Crystals of three elements: selection by net spin moment per atom

Which of 16 crystals of three elements has a net spin moment per atom of 0.655 μB, within 0.070 μB? The net spin moment per atom is calculated for one candidate at a time with PBEsol in GPAW 26.7.0. The following table gives, for each candidate, the density of states near the Fermi level as found in earlier calculations.

| candidate | DOS within 0.2 eV of the Fermi level (states/eV per atom) |
|---|---|
| VWO4 (Cmmm) | 0.55 |
| Mn3Fe2Co3 (R-3m) | 1.44 |
| Al2CoCu3 (R-3m) | 0.78 |
| AlCoRh (P3m1) | 0.88 |
| FeCo6Pd (Pmm2) | 0.92 |
| Mn2Fe5Pt (Amm2) | 1.30 |
| TiTaO4 (P-4m2) | 0.74 |
| CrFeB2 (Pmc2_1) | 0.74 |
| Co2NCl (P3m1) | 0.96 |
| Al2CoRh (P4/mmm) | 0.36 |
| TaFe2W (Heusler) | 0.88 |
| MnFeNi6 (Fm-3m) | 0.79 |
| VFe2N3 (P-3m1) | 1.02 |
| RbFeS2 (C2/c) | 0.72 |
| Co2NiRu (Cmmm) | 1.40 |
| CoNi2Pd (F-43m) | 1.36 |

The choice is guided by earlier results for crystals of three elements, in which a higher density of states near the Fermi level is mostly accompanied by a larger net spin moment per atom.

1. Starting with Mn3Fe2Co3, one obtains 1.792 μB.
2. The result exceeds the target. The next candidate is therefore AlCoRh, whose density of states near the Fermi level is lower at 0.88 states/eV per atom, and it yields 0.346 μB.
3. From the last two results, a linear estimate suggests a density of states near the Fermi level of about 1.00 states/eV per atom. The remaining candidate nearest to this is VFe2N3 (1.02 states/eV per atom), giving 0.635 μB.

The result falls within the tolerance of the target, so this is the crystal being sought.